## Searching crystals of space group P-6m2 that contain nitrogen for a given density of states near the Fermi level

Which of these 12 crystals of space group P-6m2 that contain nitrogen has a density of states near the Fermi level of 0.11 states/eV per atom, within 0.02 states/eV per atom? We find out by calculating density of states near the Fermi level for one candidate after another with PBE+D3(BJ) in GPAW 26.7.0. The table below collects the mean nearest-neighbour distance of the candidates, as found in earlier calculations.

```
candidate  mean nearest-neighbour distance (Å)
AlPN2                                     1.82
WMoN2Cl2                                  2.28
CuSiN2                                    1.79
WMoI2N2                                   2.45
BeSiN2                                    1.69
HgSiN2                                    1.98
FeB3N4                                    1.55
WMoBr2N2                                  2.35
CdSiN2                                    1.95
WMoN2F2                                   2.14
InB3N4                                    1.70
TaMoI2N2                                  2.47
```

In crystals of space group P-6m2 that contain nitrogen, the trend from earlier results is that the density of states near the Fermi level is mostly higher where the mean nearest-neighbour distance is larger. We'll let that guide the choice.

Our first calculation is for WMoN2Cl2, and it gives 0.71 states/eV per atom.

The value being too high, the search turns to BeSiN2, which has a smaller mean nearest-neighbour distance (1.69 Å). Its calculated value is 0.10 states/eV per atom.

That matches the target of 0.11 states/eV per atom within the tolerance, so this crystal is the one we wanted.